## Matching a set effective hole mass across crystals that contain germanium

This entry searches 13 crystals that contain germanium for an effective hole mass of 0.746 mₑ. A deviation of 0.040 mₑ is accepted. Each candidate is calculated in turn with LDA in GPAW. These calculations start from structures relaxed with r2SCAN+rVV10. Earlier calculations give the band gap of each candidate. The table lists these values.

| candidate | band gap (eV) |
|---|---|
| Ge4Se3S (Cc) | 0.9 |
| GeSnS4 (P-3m1) | 0.5 |
| Ge4SnTe4Se (R3m) | 0.5 |
| GeSn3Se4 (Cmc2_1) | 0.6 |
| Sc2Ge2S5 (P-3m1) | 0.9 |
| Ge3SnO6 (R3) | 2.8 |
| In2Ge2S5 (P-3m1) | 0.4 |
| GeBi3SbTe7 (P3m1) | 0.4 |
| ScGe2SbS5 (P3m1) | 0.8 |
| Ge5Sn3Se8 (Cm) | 0.7 |
| GeICl (Pnma) | 2.3 |
| Ge4Se3S (P-1) | 0.8 |
| Ge2BiSbTe5 (P3m1) | 0.5 |

Earlier results for crystals that contain germanium show a trend. Those with a larger band gap mostly have a larger effective hole mass. This guides the choice of candidate.

Candidate one is Ge4Se3S (Cc). The calculated value is 1.609 mₑ. This is above the target. The next candidate should have a smaller band gap. The choice is In2Ge2S5 (0.4 eV), which gives 0.783 mₑ. This is the crystal sought. The search stops after two runs.